The task is to find, among 12 crystals that contain bismuth, a crystal whose effective electron mass is 0.112 mₑ, with a tolerance of 0.020 mₑ. Each candidate is calculated in turn using rVV10 in the unnamed plane-wave code. Previous calculations provide the minimum direct gap of each candidate, and the table below gathers them together.

```
candidate    structure  minimum direct gap (eV)
GeBiSb3S7         P3m1                     0.43
TaSn2BiO6         Pmm2                     1.65
GeBi2Sb2S7        P3m1                     0.47
GeBi3SbTe7        P3m1                     0.32
BiTeBr            Pnma                     1.15
BiTeF           P6_3mc                     1.24
NbPb2BiO6         Pmm2                     1.54
BiTeCl          P6_3mc                     1.01
Sc3BiTe2Se4         Cm                     0.88
Bi2SeO5           Aem2                     2.72
BiBrO             Pnma                     2.75
Al2Bi2Te3S3         Pm                     0.61
```

For crystals that contain bismuth, previous results indicate that the effective electron mass is mostly larger where the minimum direct gap is larger. The search makes use of this when choosing the next crystal. For the first candidate, GeBi2Sb2S7, the effective electron mass comes out at 0.219 mₑ. As the result lies above the target, the next choice is GeBi3SbTe7, with a smaller minimum direct gap of 0.32 eV. It gives 0.119 mₑ. That matches the target, 0.112 mₑ, and the search ends here.